For HfSi2GeO8 (P3m1), we search for the pressure that gives a volume per atom of 21.61 Å³, within 0.04 Å³. Each run uses PBE in GPAW. We pick the answer from 0, 1.5, 3 and 4.5 GPa, because those are the only settings we can run.

At 4.5 GPa, the first calculation yields 20.80 Å³. So far the result is too low. We know that pressure lowers the volume per atom, so the next run uses 3 GPa and gives 21.05 Å³.

A straight line through the last two runs reaches the target at about -0.4 GPa. The nearest available setting is 0 GPa, which gives 21.58 Å³. This meets the target of 21.61 Å³ within the tolerance, which ends the search after three runs.